### A crystal with a chosen minimum direct gap among crystals of two elements

There are 9 crystals of two elements to choose from. We want one with a minimum direct gap of 1.06 eV, give or take 0.20 eV. We calculate one candidate at a time with rev-vdW-DF2 in Quantum ESPRESSO 7.5. Earlier calculations give the volume per atom for each candidate. They are listed in the table below.

| candidate | structure | volume per atom (Å³) |
|---|---|---|
| SiBr4 | P-43m | 35.292 |
| BP | wurtzite | 11.722 |
| SnSe2 | CdI2 type | 26.348 |
| GaS | R-3m | 21.808 |
| SnO | wurtzite | 20.190 |
| GeTe | wurtzite | 34.072 |
| SnF2 | P2_12_12_1 | 17.565 |
| BN | rock salt | 5.383 |
| LiCl | CsCl type | 17.301 |

Earlier results for crystals of two elements show a trend. Those with a larger volume per atom mostly have a smaller minimum direct gap. I used this to choose the next candidate.

First we calculate LiCl. It gives 5.15 eV. That value is too high. We move to a larger volume per atom and take GeTe, whose volume per atom is 34.072 Å³. The result is 0.97 eV. It meets the target within the tolerance. The search needed two runs to find this crystal.